### Crystals that contain molybdenum: selection by formation energy

To identify which of 9 crystals that contain molybdenum had a formation energy of -0.6846 eV/atom within 0.0400 eV/atom, the candidates were calculated individually with PBEsol in VASP. Earlier calculations had already provided the mean nearest-neighbour distance for each candidate, as shown below.

```
candidate,mean nearest-neighbour distance (Å)
Fe3Mo (Cu3Au type),2.517
Co3Ru2Mo (P3m1),2.498
MoGeO5 (Pmn2_1),1.842
ZrTa2Mo3C6 (P2/m),2.176
MoP (I4_1md),2.439
Co6WMo (P-6m2),2.461
Nb7MoN8 (P2/m),2.160
TiMoS4 (P-4m2),2.431
Hf2Mo2N3 (R3m),2.162
```

For crystals that contain molybdenum, previous results indicated that the mean nearest-neighbour distance and the formation energy mostly rose together, those with a larger mean nearest-neighbour distance having a higher formation energy. This informed the selection.

Starting with ZrTa2Mo3C6, the calculation gave -0.3416 eV/atom.

To lower the result, a candidate with a smaller mean nearest-neighbour distance was selected, namely Nb7MoN8 (2.160 Å). It gave -1.0956 eV/atom.

As the value fell short of the target, the next candidate was Hf2Mo2N3, whose mean nearest-neighbour distance was larger at 2.162 Å. The result was -0.7066 eV/atom.

This crystal satisfied the requirement of -0.6846 eV/atom, and the search closed after three runs.